# Setting the volume per atom of CdSiAs2 (I-42d) through the biaxial strain in the (001) plane

We determine the biaxial strain in the (001) plane for which the volume per atom of CdSiAs2 (I-42d) comes to 25.41 Å³, within 0.04 Å³, by a sequence of calculations with PBE in VASP 6.6.1. At settings other than 0, +1.5, +3 and +4.5 %, no runs could be done.

A first run is made at 0 %. It gives 24.79 Å³. The current result is too low, and stretching a crystal usually gives it more volume. This fixes the side on which the next setting is chosen. At +3 % the calculation gives 25.32 Å³. The direction was correct, the step too small. Continuing to +4.5 % gives 25.53 Å³. Of the two neighbouring settings +3 % and +4.5 %, whose results bracket the target of 25.41 Å³, neither lies within the tolerance. The best available value is 25.32 Å³, obtained at +3 %. A linear interpolation places the target at about +3.6 %.